Which biaxial strain in the (11-20) plane gives In2SbP (P3m1) the density we want

Take In2SbP (P3m1). Which biaxial strain in the (11-20) plane gives it a density of 5.26 g/cm³, to within 0.01 g/cm³? We'll find out by running PBEsol in VASP. We can't pick any setting we like. We can run at -0.5, 0, +0.5 and +1 %, and only there.

At 0 %, the result is 5.32 g/cm³. That's our starting point. Our value is too high. Because stretching a crystal usually lowers its density, the next step is +1 %. It gives 5.26 g/cm³. That is close enough to 5.26 g/cm³. The search is done after two runs.